One candidate at a time, revPBE calculations in FLEUR give the minimum direct gap of 12 crystals that contain zinc until one reaches 3.183 eV, within 0.080 eV. All crystals were relaxed with PBEsol first. Candidates with their known mean atomic mass:

```
candidate  structure  mean atomic mass (u)
ZnAl2O4       spinel                  26.2
Mg3Zn2O5      I4/mmm                  28.4
CaZn2P2        P-3m1                  46.6
ZnTe          P6_3mc                  96.5
MgZnO2          R-3m                  30.4
ZnIn2O4       spinel                  51.3
InGaZnO4         R3m                  44.8
Sc2ZnO4       spinel                  31.3
ZnGa2O4       spinel                  38.4
MgZnO2          P3m1                  30.4
HgZnTe2        P-4m2                 130.3
ZnCdSn2O6         R3                  51.1
```

Among crystals that contain zinc, those with a higher mean atomic mass mostly have a smaller minimum direct gap, according to earlier results. The choice follows that.

First up: ZnGa2O4. Result: 2.838 eV.

The last result is below the target, so the search moves to a lower mean atomic mass. Mg3Zn2O5, with 28.4 u, gives 3.225 eV.

This is the crystal that was looked for.